Pressure as a route to a target mean nearest-neighbour distance in CuPt (R-3m)

The pressure is varied until the mean nearest-neighbour distance of CuPt (R-3m) comes to 2.624 Å, within 0.002 Å. The runs use PBEsol in VASP 6.6.1. The available settings are 0, 3, 6, 9 and 12 GPa, and no others can be run.

The first run, at 0 GPa, gives 2.637 Å. So far the result is too high. It is known that pressure usually brings the atoms closer together. This points to 6 GPa as the next setting, which gives 2.614 Å.

A straight line through the last two runs reaches the target at about 3.4 GPa. The nearest available setting is 3 GPa, which gives 2.625 Å. That meets the target within the tolerance, so the search finishes with three runs.